Screening crystals of four elements for a chosen value of density

This entry records a search among 10 crystals of four elements for a density of 6.22 g/cm³, within 0.20 g/cm³. I run r2SCAN in VASP for one candidate at a time. I already have the mean atomic mass for all candidates, as follows.

\begin{tabular}{lr}
\hline
candidate & mean atomic mass (u) \\
\hline
ZrTa2MoC2 (P3m1) & 95.5 \\
Ti4AlPbC2 (P-6m2) & 56.2 \\
BiSb3Te4Se2 (Imm2) & 124.3 \\
KYNb2O6 (P4/mmm) & 41.0 \\
ZrTiNb2B8 (Cmmm) & 34.3 \\
Co2NiPt5Si8 (Cm) & 86.0 \\
WPb2TeO8 (I-4) & 71.2 \\
Zr2Si3Sn2C3 (P3m1) & 54.0 \\
Li2MgC2O6 (R-3) & 14.4 \\
MnCr3GaIn (P4mm) & 65.9 \\
\hline
\end{tabular}

Among crystals of four elements, a higher mean atomic mass has mostly gone with a higher density in earlier results, so I let that guide which candidate to try.

I start with Li2MgC2O6, which gives 2.65 g/cm³.

Too low, so I move to a higher mean atomic mass and pick Zr2Si3Sn2C3 (54.0 u). The result is 5.42 g/cm³.

The last two results define a straight line that reaches the target at a mean atomic mass of about 65.4 u. Of the candidates not yet calculated, MnCr3GaIn (65.9 u) is closest, and its result is 8.37 g/cm³.

Going by a straight line through the last two results, the target lies near a mean atomic mass of 57.2 u. The closest remaining candidate is Ti4AlPbC2, at 56.2 u, which gives 6.34 g/cm³.

So this is the one, found after four runs.